We searched for the pressure at which Ga3InO6 (Cm) had a lattice parameter c of 6.3953 Å, allowing a deviation of 0.0080 Å. All runs used PET-OMAD-S in UPET 0.3.1. We restricted ourselves to 0, 3, 6, 9 and 12 GPa, because no calculations could be carried out at any other setting.

We began with a run at 0 GPa, which gave 6.7588 Å. We were too high at this stage. Since pressure usually shortens the lattice parameters, we moved to 3 GPa, on the side that should correct this. That run gave 6.4466 Å.

We had moved the right way but not far enough. The next run, further on at 9 GPa, gave 6.3972 Å. Since this was close enough to the target of 6.3953 Å, no further runs were needed.